# Searching crystals of three elements for the desired mean nearest-neighbour distance

This section follows a search through 13 crystals of three elements for a mean nearest-neighbour distance of 2.5959 Å, with a tolerance of 0.0500 Å, where each candidate was calculated in turn with PBEsol in VASP.

For every candidate, the table below gives the mean atomic mass, which was known beforehand.

```json
[
  {"candidate": "Li2AgSb (F-43m)", "mean atomic mass (u)": 61},
  {"candidate": "Ca4ClF7 (P-43m)", "mean atomic mass (u)": 27},
  {"candidate": "TaAlO4 (Pc)", "mean atomic mass (u)": 45},
  {"candidate": "Hf3V3C4 (P3m1)", "mean atomic mass (u)": 74},
  {"candidate": "CuHgO (Cmme)", "mean atomic mass (u)": 93},
  {"candidate": "RbBiTe2 (R-3m)", "mean atomic mass (u)": 137},
  {"candidate": "Al3SbAs2 (P3m1)", "mean atomic mass (u)": 59},
  {"candidate": "Cu3Ag2Pt (Cm)", "mean atomic mass (u)": 100},
  {"candidate": "K4SnI6 (Pbam)", "mean atomic mass (u)": 94},
  {"candidate": "TiAlPt (P6_3/mmc)", "mean atomic mass (u)": 90},
  {"candidate": "Zr2Ti3N5 (C2/m)", "mean atomic mass (u)": 40},
  {"candidate": "TiHgPd2 (Heusler)", "mean atomic mass (u)": 115},
  {"candidate": "InCuAu2 (I4/mmm)", "mean atomic mass (u)": 143}
]
```

The choice of candidates was guided by a trend seen earlier for crystals of three elements: where the mean atomic mass is higher, the mean nearest-neighbour distance is mostly larger as well.

The search begins with Zr2Ti3N5, which gives a mean nearest-neighbour distance of 2.1240 Å.

Being too low, the result leads to Hf3V3C4, a candidate with a higher mean atomic mass of 74 u. Its calculation gives 2.1107 Å.

The value for Hf3V3C4 runs counter to the rule of thumb and moves away from the target, so the mean atomic mass alone does not settle the matter, and the search continues. To raise the value, the search moves to a higher mean atomic mass and takes TiHgPd2 (115 u), which gives 2.7508 Å.

Drawing a straight line through the last two points gives a mean atomic mass of roughly 105 u for the target, and the nearest remaining candidate, Cu3Ag2Pt (100 u), yields 2.6007 Å.

The value is close enough to 2.5959 Å to identify this crystal as the one sought, after four runs.